## Matching a required volume per atom among crystals of space group Imm2

The search covers 10 crystals of space group Imm2 for a volume per atom of 13.07 Å³ ± 0.90 Å³. Each candidate is calculated separately with PBE in the unnamed code.

Candidates and their mean atomic mass, known beforehand:

```
candidate,mean atomic mass (u)
BaTi2PbO6,53.6
ZnCdHgTe3,126.9
Mg5Hg2Te6Se,97.7
W4SiGe5,112.7
Ti2SeS,51.7
Zn5TeSe3S,72.3
WMoN2,77.0
K2NaLiAu4S4,85.4
Si3Ge10Sn3,72.9
YTiAl2O6,28.7
```

Earlier results for crystals of space group Imm2 show that those with a higher mean atomic mass mostly have a larger volume per atom. This guides the choice of the next candidate.

First run: W4SiGe5, giving 20.89 Å³. To bring the value down, K2NaLiAu4S4 (mean atomic mass 85.4 u, so lower) is tried: 27.47 Å³. K2NaLiAu4S4 does not follow the rule of thumb. Its result moved away from the target, so mean atomic mass alone does not decide. To bring the value down, YTiAl2O6 (mean atomic mass 28.7 u, so lower) is tried: 10.02 Å³. The value is too low. BaTi2PbO6, whose mean atomic mass is higher at 53.6 u, gives 13.27 Å³. The result lies within the tolerance, so the search stops at this crystal.